We look for a change in volume per atom of −0.6 %, within 0.1 %, among 11 sulfur-doped crystals that contain selenium. The candidates are calculated one after the other with PET-MAD-S 1.6, run in UPET 0.3.1. We start from values found in earlier calculations. The following table gives the distance to the site's neighbours for each candidate.

```
candidate    crystal structure                     defect  mean distance to neighbours (Å)
CdSe               zinc blende  S-doped, cell of 32 atoms                             2.57
PtTeSe                    P3m1  S-doped, cell of 27 atoms                             2.49
Cu3PSe4                 Pmn2_1  S-doped, cell of 32 atoms                             2.25
ZrSiSe                  P4/nmm  S-doped, cell of 24 atoms                             2.68
Zn2TeSe                     P2  S-doped, cell of 24 atoms                             2.42
PbSe                 rock salt  S-doped, cell of 32 atoms                             3.03
Se                       Pm-3m  S-doped, cell of 64 atoms                             2.80
ZnCd5Hg2Se8                 Cm  S-doped, cell of 32 atoms                             2.57
MgHgSe2                  P-4m2  S-doped, cell of 32 atoms                             2.54
K3BaSe2Cl               P4/mmm  S-doped, cell of 28 atoms                             3.11
Cu3AsSe4                 I-42m  S-doped, cell of 32 atoms                             2.28
```

We can make use of earlier results for sulfur-doped crystals that contain selenium. In those, the distance to the site's neighbours and the change in volume per atom mostly rise together, so a larger distance to the site's neighbours points to a larger change in volume per atom.

The first candidate is S-doped Cu3PSe4, which gives −1.1 %. We are below the target, so the next crystal should have a larger distance to the site's neighbours. S-doped PtTeSe fits, with 2.49 Å, and gives −0.6 %. We are now within the tolerance, so this is the crystal the search was meant to find.